**Finding the strain along [1-100] under uniaxial stress that gives TiMoN2 (P-6m2) the wanted uniaxial stress**

At which strain along [1-100] under uniaxial stress does the uniaxial stress of TiMoN2 (P-6m2) come to 9.267 GPa, within 1.000 GPa? Calculations with PBE in GPAW answer this. You may choose from -2.4, -1.2, +1.2 and +2.4 %, and no other settings are possible.

The search begins at +1.2 %, which gives 5.007 GPa. So far the result is too low, and it is known that more stretching needs more tensile stress. The search therefore continues with +2.4 % and obtains 9.780 GPa. This result lies within the tolerance, and the search ends here.